At which share of Ge replaced by Si does the mean nearest-neighbour distance of GeP (single layer) reach 2.285 Å, within 0.002 Å? To answer this I ran calculations with PBEsol+D3 in SIESTA 5.4.2. The calculations can only be carried out at 0, 16.7, 66.7, 83.3 and 100 %, so the answer is limited to these settings.

The starting point was 0 %, where the result was 2.357 Å. With the extreme setting of the first run giving too high a result, every remaining candidate lay on a single side of it. Of these, 66.7 % was tried next, and the calculation returned 2.289 Å. Since the last step helped but did not go far enough, I continued to 83.3 %, which gave 2.284 Å. With this result the target is met within the tolerance, after three runs.

I have collected all of these runs in the following table, in chronological order.

| share replaced (%) | mean nearest-neighbour distance (Å) |
|---|---|
| 0 | 2.357 |
| 66.7 | 2.289 |
| 83.3 | 2.284 |